Among 11 films with (001) faces that contain silver, we look for one with a work function of 4.42 eV within 0.02 eV. PBEsol calculations in the unnamed plane-wave code handle one candidate after the other.

The table below shows the mean nearest-neighbour distance of each candidate, as found in earlier calculations.

```json
[
  {"candidate": "Ag(001)", "crystal structure": "fcc", "film": "8.2 Å", "mean nearest-neighbour distance (Å)": 2.841},
  {"candidate": "Al2Co3Ag(001)", "crystal structure": "–", "film": "12 Å, Ag at the surface", "mean nearest-neighbour distance (Å)": 2.444},
  {"candidate": "Ti2Ag3(001)", "crystal structure": "–", "film": "10 Å, Ti at the surface", "mean nearest-neighbour distance (Å)": 2.846},
  {"candidate": "AlAg8(001)", "crystal structure": "I4/mmm", "film": "8.1 Å", "mean nearest-neighbour distance (Å)": 2.784},
  {"candidate": "In2Ag3(001)", "crystal structure": "–", "film": "10 Å, In at the surface", "mean nearest-neighbour distance (Å)": 2.867},
  {"candidate": "InCu2Ag2Sn(001)", "crystal structure": "–", "film": "13 Å, In at the surface", "mean nearest-neighbour distance (Å)": 2.684},
  {"candidate": "Al3Ag2(001)", "crystal structure": "–", "film": "10 Å, Ag at the surface", "mean nearest-neighbour distance (Å)": 2.749},
  {"candidate": "Zr2Ag(001)", "crystal structure": "I4/mmm", "film": "17.9 Å", "mean nearest-neighbour distance (Å)": 2.968},
  {"candidate": "Al2In3Ag2(001)", "crystal structure": "–", "film": "7 Å, Al at the surface", "mean nearest-neighbour distance (Å)": 2.827},
  {"candidate": "CuAgSn(001)", "crystal structure": "I4/mmm", "film": "19.9 Å", "mean nearest-neighbour distance (Å)": 2.667},
  {"candidate": "ZrAg(001)", "crystal structure": "P4/nmm", "film": "6.5 Å", "mean nearest-neighbour distance (Å)": 2.857}
]
```

The search draws on a trend from earlier results: films with (001) faces that contain silver with a larger mean nearest-neighbour distance mostly have a smaller work function. We start with Al2Co3Ag(001), whose work function comes out as 4.62 eV. The result exceeds the target. We pick CuAgSn(001), with a larger mean nearest-neighbour distance of 2.667 Å, and obtain 4.57 eV. Since the value is too high, we move to a larger mean nearest-neighbour distance and calculate Al3Ag2(001) (2.749 Å), which yields 4.43 eV. With this result inside the tolerance, the search is complete.